**Screening crystals that contain zirconium by band gap**

To find which of 8 crystals that contain zirconium has a band gap of 2.38 eV, within 0.10 eV, we run PBEsol calculations in GPAW on one candidate at a time.

We start from the mean nearest-neighbour distance values of the candidates, which come from earlier calculations:

```
candidate          mean nearest-neighbour distance (Å)
Zr3HfAlN3 (P-6m2)                               2.3332
Zr2SiGeO8 (Pm)                                  1.9050
ZrHfSn2Se8 (C2)                                 2.5298
ZrSi2GeO8 (Imm2)                                1.8127
ZrSi2 (Cmcm)                                    2.5666
ZrHfSi2SeS (P4mm)                               2.6190
ZrNiPt2Ge4 (Pm)                                 2.4766
ZrHf2SnO8 (I-42m)                               2.0378
```

In earlier results for crystals that contain zirconium, the band gap mostly falls as the mean nearest-neighbour distance rises, so a larger mean nearest-neighbour distance points to a smaller band gap. This guides our choice.

1. Starting with ZrNiPt2Ge4, we get a band gap of 0.00 eV.
2. Too low. We pick a crystal with a smaller mean nearest-neighbour distance, Zr2SiGeO8 (1.9050 Å), and get 2.33 eV.

That is close enough to the target of 2.38 eV, so this crystal is the answer.